We search 12 crystals of three elements for one with a Debye temperature of 213.15 K, within 10.00 K, and calculate the Debye temperature with PET-OMAD-S in UPET for one candidate at a time.

Below, we list the mean atomic mass of each candidate, available before the search.

| candidate | structure | mean atomic mass (u) |
|---|---|---|
| CuAuSn2 | P-3m1 | 124.5 |
| Hf3TiC4 | Pmmm | 78.9 |
| Al6Cu2Ir | P2/m | 53.5 |
| NaBiSe2 | R-3m | 97.5 |
| TaCo2Ru | P4/mmm | 100.0 |
| Ag2HgI4 | P-42m | 132.0 |
| Mo6SiGe | Pm-3 | 84.6 |
| HfSnTe4 | I-4 | 134.6 |
| Ti6ZnSn | P-6m2 | 58.9 |
| MgBe3Se4 | P-43m | 45.9 |
| BaZrO3 | I4/mcm | 55.3 |
| Pt4Si3Ge | Pmc2_1 | 117.2 |

The search relies on earlier results for crystals of three elements, in which a higher mean atomic mass mostly comes with a lower Debye temperature. First we calculate Mo6SiGe and obtain 496.15 K. Too high. We therefore turn to HfSnTe4, whose mean atomic mass is higher at 134.6 u, and obtain 122.22 K. By linear estimate from the last two results, the target lies near a mean atomic mass of 122.4 u. The closest remaining candidate, CuAuSn2 at 124.5 u, gives 204.23 K. With this result the crystal matches 213.15 K, and the search stops after three runs.